The task is to find a pressure for YTaO4 (P-4m2). At that pressure, the change in volume per atom should be −4.4 %, within 0.3 %. Calculations with PBE in GPAW 26.7.0 answer this. The settings at which a calculation may be performed are restricted to 4, 8, 12 and 16 GPa.

At 4 GPa, the first run yields −2.3 %.
An end setting was tried first, and the value was too high. The remaining settings all lie on one side of it. Next comes 8 GPa, which gives −4.2 %.
This is within the tolerance. The search ends here.